This search asks at which biaxial strain in the (100) plane In3AsP2 (I-4m2) reaches a minimum direct gap of 0.56 eV, within 0.01 eV. VASP with r2SCAN supplies the values. The available runs use -1.6, -0.8, 0, +0.8 and +1.6 %, and nothing lies in between.

The first run, at -1.6 %, gives 0.71 eV. The search starts at the end of the available range, but the value there is too high. As a result, every remaining candidate lies on one side, and 0 % comes next. It yields 0.68 eV. The last step goes the right way but not far enough, so we move on to +0.8 %. It gives 0.56 eV. This meets the target of 0.56 eV within the tolerance, after three runs in total.